Which of 9 crystals of space group P4/mmm that contain silicon has a linear thermal expansion coefficient at 300 K of 6.6 ×10⁻⁶/K, within 0.3 ×10⁻⁶/K? The linear thermal expansion coefficient at 300 K is calculated with PBEsol in VASP 6.6.1, one candidate at a time.

Each candidate's shear modulus, known from earlier calculations, is shown in the table.

```json
[
  {"candidate": "Mg4SiPb", "shear modulus (GPa)": 31.25},
  {"candidate": "RuOsSi2", "shear modulus (GPa)": 128.90},
  {"candidate": "CoNiSi4", "shear modulus (GPa)": 82.93},
  {"candidate": "VWSi4", "shear modulus (GPa)": 175.60},
  {"candidate": "Mg4SiSn", "shear modulus (GPa)": 33.79},
  {"candidate": "Mg4SiGe", "shear modulus (GPa)": 43.70},
  {"candidate": "TiRu2Si", "shear modulus (GPa)": 138.51},
  {"candidate": "Co2RuSi3", "shear modulus (GPa)": 82.34},
  {"candidate": "WMoSi4", "shear modulus (GPa)": 193.44}
]
```

The choice is guided by earlier results for crystals of space group P4/mmm that contain silicon: where the shear modulus is higher, the linear thermal expansion coefficient at 300 K is mostly smaller.

For VWSi4, the first candidate, the linear thermal expansion coefficient at 300 K is 7.1 ×10⁻⁶/K. That is too high, so a crystal with a higher shear modulus is next: WMoSi4, whose shear modulus is 193.44 GPa. It gives 6.5 ×10⁻⁶/K. With a result matching 6.6 ×10⁻⁶/K, this crystal is the one looked for. It took two runs.